**Finding the biaxial strain in the (010) plane that gives ZnCdSeS (Pmm2) a target density**

For ZnCdSeS (Pmm2), the biaxial strain in the (010) plane is varied until the density reaches 4.81 g/cm³ within 0.01 g/cm³. All runs use PBE in VASP. The set of permitted settings is limited to -1, 0, +1 and +2 %.

At +2 %, the first run yields 4.74 g/cm³. 0 % is chosen next because the value is too low and stretching a crystal usually lowers its density. The calculation returns 4.85 g/cm³. The last two runs define a straight line that meets the target at about +0.7 %. The nearest possible setting, +1 %, yields 4.79 g/cm³. Between 0 % and +1 % the result passes the target of 4.81 g/cm³, but both values stay outside the tolerance and no further setting is available. The best result is 4.79 g/cm³, at +1 %. A straight line through the two results reaches the target at about +0.7 %.

All runs from the steps above are collected in the following table in chronological order.

| strain (%) | density (g/cm³) |
|---|---|
| 2 | 4.74 |
| 0 | 4.85 |
| 1 | 4.79 |